Our question is this: which biaxial strain in the (010) plane brings the strain normal to the plane of WMo3Te2S6 (Imm2) to 1.156 %, to within 0.200 %? To find out, we run calculations with rev-vdW-DF2 in Quantum ESPRESSO. One practical point before we go on: calculations can be done only at -3, -1.5, +1.5 and +3 %.

Our first run is at -3 %. It gives 1.487 %. The value so far is too high. Since a crystal that is stretched in a plane usually gets thinner across it, the next run uses +1.5 %, and it gives -0.660 %.

The target is somewhere between the results at -3 % and +1.5 %. A run at -1.5 %, between them, gives 0.705 %. Between -3 % and -1.5 % there are no other settings to try, and the target of 1.156 % falls between their results. Neither result is within the tolerance, though. The best we have is -3 %, at 1.487 %. A straight-line estimate puts the target at about -2.4 %.